### A target shear modulus among crystals that contain oxygen

To find which of 13 crystals that contain oxygen reaches a shear modulus of 110.03 GPa within 3.00 GPa, the candidates are calculated one by one with PBEsol in VASP.

Listed in the following table is the formation energy of each candidate, as obtained in earlier calculations.

| candidate | formation energy (eV/atom) |
|---|---|
| ScInO3 (P3m1) | -2.540 |
| RbNaLi2O2 (Pmn2_1) | -1.435 |
| Lu2AsPO8 (I-4m2) | -2.841 |
| BaSrHfTiO6 (F-43m) | -3.359 |
| CdMoSiO6 (P312) | -2.057 |
| Cs2BrClO6 (Cm) | -0.829 |
| CsRbO (half-Heusler) | -0.994 |
| Ba2ZrTiO6 (P4mm) | -3.309 |
| CdCo3O4 (Pm-3m) | -0.516 |
| YAsO4 (I4_1/a) | -2.479 |
| NaIO4 (I4_1/a) | -0.770 |
| In2O3 (R-3c) | -1.661 |
| LaPO4 (I4_1/amd) | -3.119 |

Earlier results for crystals that contain oxygen show that those with a higher formation energy mostly have a lower shear modulus. This guides the choice among the candidates.

1. Starting with CdCo3O4, the calculation gives 18.27 GPa.
2. Too low a result points to a lower formation energy, and Ba2ZrTiO6, at -3.309 eV/atom, is calculated next, yielding 93.87 GPa.
3. The result is too low, so the next candidate should have a lower formation energy: BaSrHfTiO6, at -3.359 eV/atom, which gives 108.62 GPa.

The tolerance is satisfied, which identifies this crystal as the one the search was looking for.